The question is at which strain along [001] under uniaxial stress the density of HfN (rock salt) comes to 13.873 g/cm³, within 0.010 g/cm³. It was answered by calculations with PBEsol using Quantum ESPRESSO. Only the values 0, +1, +2 and +3 % can be sampled in the calculations.

The calculation at 0 %, the first of the series, gave 14.061 g/cm³. Because stretching a crystal usually lowers its density, a value that is too high indicates on which side the next setting should lie. Accordingly, +2 % was tried, with a result of 13.868 g/cm³. The target of 13.873 g/cm³ was thus met within the tolerance, and no further runs were made. Interpolation between the runs places exactly 13.873 g/cm³ at about +1.95 %.